# Crystals of space group Amm2: crystal with a given effective electron mass

Question: which of the 9 crystals of space group Amm2 has an effective electron mass of 0.38 mₑ, within 0.02 mₑ? The effective electron mass is calculated with PBEsol in Quantum ESPRESSO 7.5, one candidate at a time. For each candidate, the band gap is already available from earlier calculations:

| candidate | band gap (eV) |
|---|---|
| CaTiO3 | 2.290 |
| Mg2Cd2TeSeS2 | 1.038 |
| SrCaZr2O6 | 3.524 |
| ZnAl4CdO8 | 2.918 |
| SiPbO3 | 1.344 |
| BaSrZn2S2O2 | 2.248 |
| SrTi2SnO6 | 1.651 |
| ZrHf2Pb3O9 | 2.601 |
| NaLiB2F8 | 8.112 |

Earlier results for crystals of space group Amm2 show that those with a larger band gap mostly have a larger effective electron mass. This guides the choice among the candidates. First, SrTi2SnO6. Result: 0.78 mₑ. Too high. Next candidate, smaller in band gap: Mg2Cd2TeSeS2 (1.038 eV), with 0.16 mₑ. Linear estimate from the last two results: band gap about 1.256 eV. Closest remaining candidate: SiPbO3, at 1.344 eV. Result: 0.22 mₑ. Result: no crystal found. From the results so far and the rule that guided the search, the wanted crystal should have a band gap between 1.344 eV and 1.651 eV. No untried candidate lies in this interval. Closest result: SiPbO3, with 0.22 mₑ.